This section looks for a crystal among 14 crystals that contain indium whose mean nearest-neighbour distance is 1.6494 Å, give or take 0.0300 Å. Candidates are calculated one by one with r2SCAN+SOC in VASP 6.6.1.

We already know the mean atomic mass of each candidate, collected in the table below.

```
candidate,mean atomic mass (u)
ScIn3 (Cu3Au type),97
InB2PN2 (P3m1),33
InAs (zinc blende),95
GaInO3 (R32),47
InN (rock salt),64
InAs (wurtzite),95
GaInSe3 (R32),84
AlIn5Sb6 (Cm),111
InRh (CsCl type),109
InF3 (ReO3 type),43
AlIn2Sb2As (Pm),96
InSb (wurtzite),118
GaInTe3 (R32),113
InP (zinc blende),73
```

Earlier results for crystals that contain indium show that those with a higher mean atomic mass mostly have a larger mean nearest-neighbour distance, which helps guide the choice here. Our first calculation, for InSb, yields 2.8377 Å. That is too high, so we turn to a crystal with a lower mean atomic mass: InF3, whose mean atomic mass is 43 u. It gives 2.0723 Å. Since the result is above the target, the next candidate should have a lower mean atomic mass. We pick InB2PN2 (33 u), which gives 1.6694 Å. So this crystal is the one sought, found in three runs.